Matching a target band gap within a set of crystals with the zinc-blende structure

Among 14 crystals with the zinc-blende structure, the goal is a band gap of 5.3 eV, within 0.1 eV. Candidates are calculated individually with HSE06@PBE using GPAW. Before these calculations, the structures had been relaxed with a different method, r2SCAN.

Here is the mean atomic mass of every candidate, which is already available.

```
candidate  mean atomic mass (u)
SiGe                         50
GeC                          42
BeS                          21
BAs                          43
HfC                          95
MgS                          28
ZnTe                         96
GaN                          42
MgTe                         76
MgO                          20
AlP                          29
AlAs                         51
HfGe                        126
ZrC                          52
```

In crystals with the zinc-blende structure, the mean atomic mass and band gap have tended to move in opposite directions in earlier results: a higher mean atomic mass mostly means a smaller band gap. That guides the search. Starting with GaN, the calculated band gap is 3.0 eV. That falls short, so the next candidate is MgO, with a lower mean atomic mass of 20 u. Its result is 5.3 eV. So this is the one, and the search ends after two runs.